### Target band gap of PbSe (rock salt) by varying the strain along [111] under uniaxial stress

Question: which strain along [111] under uniaxial stress gives PbSe (rock salt) a band gap of 0.547 eV, to within 0.020 eV? Runs with the unnamed code at the HSE06 level settle it. The calculations are limited to -3.6, -2.4, -1.2 and 0 %.

The run at -1.2 % comes first and gives 0.660 eV.

Since the value is too high and one run leaves the direction open, we test -2.4 % and get 0.539 eV.

This lies close enough to the target of 0.547 eV, and the search is complete after two runs.

Exactly 0.547 eV would follow at roughly -2.32 %, interpolated between runs.